This search looks for a crystal with an ionisation energy of 4.1 eV, within 0.1 eV, among 12 films that contain selenium. Each candidate in turn gets a PBE calculation in GPAW.

From earlier calculations, the band gap of every candidate is already known:

<table>
<tr><th>candidate</th><th>crystal structure</th><th>film</th><th>band gap (eV)</th></tr>
<tr><td>CdSe(110)</td><td>zinc blende</td><td>8.8 Å</td><td>1.33</td></tr>
<tr><td>Zn2CdSe3(11-20)</td><td>P3m1</td><td>8.3 Å</td><td>1.61</td></tr>
<tr><td>Sn2SeS(100)</td><td>Pmn2_1</td><td>4.1 Å</td><td>0.89</td></tr>
<tr><td>Zn4CdSe4S(100)</td><td>Imm2</td><td>8.2 Å</td><td>1.80</td></tr>
<tr><td>SnPb3Te3Se(110)</td><td>P4/mmm</td><td>9.7 Å</td><td>0.25</td></tr>
<tr><td>Li3PSe2S2(110)</td><td>Fmm2</td><td>11.6 Å</td><td>2.20</td></tr>
<tr><td>InCuSeS(11-20)</td><td>P3m1</td><td>4.0 Å</td><td>0.96</td></tr>
<tr><td>In2CdSe4(101)</td><td>I-42m</td><td>5.3 Å</td><td>1.31</td></tr>
<tr><td>MgZn3Se2S2(11-20)</td><td>P3m1</td><td>10.0 Å</td><td>2.17</td></tr>
<tr><td>Pb3Te2Se(10-10)</td><td>P-3m1</td><td>7.9 Å</td><td>0.62</td></tr>
<tr><td>BaSeO4(100)</td><td>Pnma</td><td>13.7 Å</td><td>3.52</td></tr>
<tr><td>CaSe(001)</td><td>rock salt</td><td>11.9 Å</td><td>2.25</td></tr>
</table>

The search draws on earlier results for films that contain selenium, which show that a larger band gap mostly comes with a higher ionisation energy.

The first candidate is CdSe(110), with an ionisation energy of 5.7 eV.

Since the value is too high, the next choice is SnPb3Te3Se(110), with a smaller band gap of 0.25 eV. The calculation returns 4.2 eV.

With this result, the crystal matches the target, and the search finishes.